## Matching a desired elastic constant C44 across crystals of space group I-42d

The aim was to identify, among 14 crystals of space group I-42d, a crystal whose elastic constant C44 is 159.47 GPa to within 1.00 GPa, with each candidate calculated in turn by PET-OMat-S in UPET 0.3.1.

Earlier calculations provide the volume per atom for every candidate, as summarized below.

| candidate | volume per atom (Å³) |
|---|---|
| SiSnC2 | 13.10 |
| GaCuS2 | 19.11 |
| ZnGeSb2 | 29.62 |
| LiInTe2 | 34.14 |
| GaAgSe2 | 25.79 |
| GeSe2 | 29.99 |
| CuGeP2 | 19.09 |
| MgZnSe2 | 25.27 |
| LiAlTe2 | 30.66 |
| LiGaSe2 | 24.05 |
| NaGaSe2 | 27.66 |
| LiGaTe2 | 30.78 |
| NaInS2 | 27.58 |
| MgHgTe2 | 35.63 |

In earlier results for crystals of space group I-42d, crystals with a larger volume per atom mostly had a lower elastic constant C44, which guides the selection here. For the first candidate, LiGaTe2, the calculation gives 19.69 GPa. With the result below the target, we turned to CuGeP2, whose volume per atom of 19.09 Å³ is smaller, and found 31.34 GPa. Since the result falls short of the target, we moved to a smaller volume per atom and calculated SiSnC2 (13.10 Å³), obtaining 159.14 GPa. The target of 159.47 GPa is met by SiSnC2, with 159.14 GPa, after three runs.